Strain along [110] under uniaxial stress as a control on the density of Li3In (Fm-3m)

The task is to find the strain along [110] under uniaxial stress at which the density of Li3In (Fm-3m) reaches 3.020 g/cm³, within 0.004 g/cm³, using PBE calculations in SIESTA 5.4.2. Only the settings -3, -1.5, 0, +1.5 and +3 % were available for the runs.

The search begins at -1.5 %, with a result of 3.065 g/cm³.

The value so far is too high. Since stretching a crystal usually lowers its density, the next setting is 0 %, which gives 3.047 g/cm³.

Moving in the right direction but falling short, the search continues at +3 %, which gives 2.994 g/cm³.

From a linear estimate through the last two runs, the target lies near +1.5 %, so the next run is at +1.5 %, the closest setting available. It gives 3.018 g/cm³.

With this value inside the tolerance, the search stops after four runs.